# Searching crystals of three elements for a target mean nearest-neighbour distance

We search 9 crystals of three elements for a mean nearest-neighbour distance of 1.842 Å within 0.030 Å, computing one candidate at a time with PET-OMat-S in UPET 0.3.1. The table below lists the mean atomic mass of every candidate, which is already known.

```
candidate  structure  mean atomic mass (u)
Mn2PtIr         C2/m                124.29
AlBO3           R-3c                 17.16
Mn2ZnCu       P4/mmm                 59.70
ZnNi3C         Pm-3m                 50.69
MgCuO2          R-3m                 29.96
ZrGeO4        I4_1/a                 37.98
CoCu4Ag3        Pmm2                 79.59
Y2Ga3N5       I4/mmm                 45.70
Co2TeC        Pmn2_1                 64.37
```

We pick candidates with a simple rule that holds for crystals of three elements: a higher mean atomic mass usually comes with a larger mean nearest-neighbour distance.

First you compute CoCu4Ag3 and get 2.633 Å. The result lies above the target. You move to a lower mean atomic mass and pick AlBO3 (17.16 u), which yields 1.500 Å. The last two points suggest, on a straight line, a mean atomic mass of roughly 36.00 u. Among the remaining crystals ZrGeO4 is closest, at 37.98 u. Its result is 1.855 Å. The value is close enough to 1.842 Å, so this crystal is the answer.